# Setting the lattice parameter c of Hf2TiN2O (I4/mmm) through the pressure

The target is a lattice parameter c of 12.99 Å for Hf2TiN2O (I4/mmm), with a tolerance of 0.01 Å. The pressure is varied between runs, each calculated with PBEsol in VASP 6.6.1. At settings other than 0, 4, 8, 12 and 16 GPa, no runs could be done.

The first run, at 8 GPa, gives 13.04 Å. The current result is too high, and pressure usually shortens the lattice parameters. This fixes the side on which the next setting is chosen. At 12 GPa the calculation gives 12.99 Å. At 12 GPa the value is 12.99 Å, which satisfies the target. In all, two runs were required.